Searching among crystals that contain magnesium for a crystal with a prescribed volume per atom

The aim of this numerical experiment is to find, among 9 crystals that contain magnesium, one whose volume per atom is 17.51 Å³ within 0.40 Å³. The volume per atom is calculated with PBEsol+D4 in GPAW 26.7.0, one candidate at a time. The candidates are listed below together with their mean atomic mass, which is known beforehand.

| candidate | structure | mean atomic mass (u) |
|---|---|---|
| MgS | rock salt | 28 |
| MgCdS2 | P4/mmm | 50 |
| MgAl2C2 | P-3m1 | 20 |
| MgS3 | Pmm2 | 30 |
| MgB2 | P6/mmm | 15 |
| MgSi | P4/mmm | 26 |
| MgAl2Ge2 | P-3m1 | 45 |
| MgBr2 | CdI2 type | 61 |
| MgO2 | R-3m | 19 |

In earlier results for crystals that contain magnesium, those with a higher mean atomic mass have mostly shown a larger volume per atom too, and the selection of candidates relies on this.

The calculation for MgB2, the first candidate, yields 9.34 Å³. The result is below the target, so we continue with MgAl2Ge2, a candidate with a higher mean atomic mass (45 u), and obtain 19.23 Å³. Since the result lies above the target, we turn to a crystal with a lower mean atomic mass, namely MgS3 at 30 u. It gives 17.67 Å³. Since the value falls inside the tolerance, the search ends here with this crystal as the one sought.